Finding the pressure that gives PtWS4 (P2/m) a chosen volume per atom

In this search, the setting that changes is the pressure, and the goal is a volume per atom of 18.10 Å³ for PtWS4 (P2/m), within 0.02 Å³. All runs use vdW-DF-cx in SIESTA 5.4.2. The calculations can only be carried out at a fixed set of settings, namely 0, 0.5, 1 and 1.5 GPa.

A first calculation at 0 GPa yields 18.28 Å³. With the current result too high, physics offers a clear hint: pressure lowers the volume per atom. Following that hint, the search moves to 0.5 GPa, which gives 18.10 Å³. The target of 18.10 Å³ has now been reached closely enough, and the search finishes after two runs.